Searching films with (100) faces for a wanted work function

To find which of 13 films with (100) faces has a work function of 4.48 eV, within 0.03 eV, we run PBEsol calculations in VASP on one candidate at a time.

Here is the mean nearest-neighbour distance of each candidate, as found in earlier calculations.

```
candidate       crystal structure                    film  mean nearest-neighbour distance (Å)
AlWMo(100)                   I4mm                   6.5 Å                                 2.54
CuPt(100)                    C2/m                   6.6 Å                                 2.54
Co3NiPd2(100)                   –  8 Å, Ni at the surface                                 2.38
TiTaSi3Ge(100)                 C2                   8.4 Å                                 2.56
Ti3Al2Ga(100)                C2/m                   8.4 Å                                 2.75
NiGe(100)                    Pnma                   7.9 Å                                 2.35
MoO2(100)                P4_2/mnm                  11.5 Å                                 1.94
AlGa2As2N(100)               Imm2                   5.6 Å                                 2.17
Y2AlNi2(100)                 Immm                   4.1 Å                                 2.48
RuP2(100)                    Pnnm                  12.8 Å                                 2.25
Ga2InB2P5(100)              I-4m2                   7.2 Å                                 2.14
NiCu2(100)                   Immm                   6.2 Å                                 2.42
Ag3Sb(100)                   Pmmn                   4.8 Å                                 2.90
```

Earlier results for films with (100) faces show that those with a larger mean nearest-neighbour distance mostly have a smaller work function. We use this to guide the choice. The first candidate is Ga2InB2P5(100), with a work function of 4.75 eV. The result is above the target, so we move to a larger mean nearest-neighbour distance. The crystal NiGe(100), at 2.35 Å, gives 4.69 eV. That is too high, so the next crystal should have a larger mean nearest-neighbour distance: Y2AlNi2(100), with 2.48 Å. It gives 3.45 eV. Fitting a straight line to the last two points suggests a mean nearest-neighbour distance of about 2.37 Å. The candidate closest to that is Co3NiPd2(100) (2.38 Å): 4.48 eV. That matches 4.48 eV closely enough, and we have found our crystal.